# Selecting from crystals of space group Cm by effective electron mass

Among 10 crystals of space group Cm, one with an effective electron mass of 0.384 mₑ (tolerance 0.030 mₑ) is sought. The effective electron mass is calculated candidate by candidate using PBEsol in GPAW 26.7.0.

For reference, the table below lists the minimum direct gap of every candidate from previous calculations.

| candidate | minimum direct gap (eV) |
|---|---|
| AlIn3As2P2 | 0.53 |
| Mg6Te5Se | 2.08 |
| YScC3N6 | 2.23 |
| In6AsP5 | 0.42 |
| Li2HgSnSe3S | 0.91 |
| Zn6Te5Se | 1.10 |
| AlIn4P5 | 0.98 |
| HfIn2GeO7 | 2.50 |
| WMo2TeO12 | 0.79 |
| Mg2CdHgTe4 | 1.01 |

For crystals of space group Cm, previous results suggest that the effective electron mass is mostly larger when the minimum direct gap is larger, and the candidates are chosen with this in mind. The search starts with Li2HgSnSe3S, which gives 0.145 mₑ. Since this lies below the target, the next candidate is Zn6Te5Se, with a larger minimum direct gap of 1.10 eV. It gives 0.090 mₑ. The result for Zn6Te5Se moved away from the target, against the rule of thumb, so the minimum direct gap is not all that counts. As the result is too low, the search moves to a larger minimum direct gap, choosing Mg6Te5Se (2.08 eV). This gives 0.187 mₑ. As the result is too low, the search moves to a larger minimum direct gap, choosing HfIn2GeO7 (2.50 eV). This gives 0.366 mₑ. This is the crystal being sought, so the search ends here.